Using Quantum ESPRESSO with revPBE+D3(BJ), we search for the biaxial strain in the (100) plane at which the mean nearest-neighbour distance of GeO2 (rutile) equals 1.9038 Å to within 0.0020 Å. Only the following settings can be computed: -1, 0, +1 and +2 %.

We start with 0 % and obtain 1.8943 Å.

The result is too low. Physics helps with the next choice here: stretching a crystal usually moves its atoms apart. Following this, we move to +2 %, which gives 1.9156 Å.

A linear estimate from the last two runs points to about +0.9 %. The nearest setting we can use is +1 %, and it gives 1.9047 Å.

This is within the tolerance, so the search ends here.

The table below lists all the runs described above, in the order in which they were carried out.

```
strain (%)  mean nearest-neighbour distance (Å)
0                                        1.8943
2                                        1.9156
1                                        1.9047
```